**Which of the crystals that contain cadmium has the mean nearest-neighbour distance I need**

Which of these 13 crystals that contain cadmium has a mean nearest-neighbour distance of 2.142 Å, within 0.040 Å? I calculated the mean nearest-neighbour distance with SevenNet-0 in SevenNet 0.13.0, one candidate at a time.

This table gives the mean atomic mass of each candidate, known before the search.

```
candidate   structure  mean atomic mass (u)
ZnCd2Se3       I4/mmm                 87.85
Cd2Ge2I3N3         R3                 79.28
Mg3Zn2CdO6         Cm                 34.34
Cd2Fe6CN       P4/mmm                 58.59
Cd2SeS           R-3m                 83.96
HfCdCu2O4        I4mm                 60.25
CdCu2SnSe4      I-42m                 84.26
Mg2CdCu       Heusler                 56.14
MgCd2Cu3P4      P-42m                 56.37
Li6Tl5Cd         P3m1                 98.00
YInCd2O5     P6_3/mmc                 56.50
CaLi4CdSn2       R-3m                 52.21
Cd2Pb3Te5        C2/m                148.44
```

For crystals that contain cadmium, earlier results point to a pattern: a higher mean atomic mass usually comes with a larger mean nearest-neighbour distance. That is what I went by here. First candidate: Cd2Pb3Te5, with 3.071 Å. Above the target, so I went to a lower mean atomic mass. Cd2Ge2I3N3 (79.28 u) gives 2.348 Å. Linear estimate: mean atomic mass of about 59.57 u. Nearest candidate left: HfCdCu2O4 (60.25 u), result 2.086 Å. After three runs, the search ends without a match. Going by the results so far and the rule I used to pick candidates, the crystal I am after should have a mean atomic mass between 60.25 u and 79.28 u, but none of the untried candidates falls in that range. The closest I got was HfCdCu2O4, at 2.086 Å.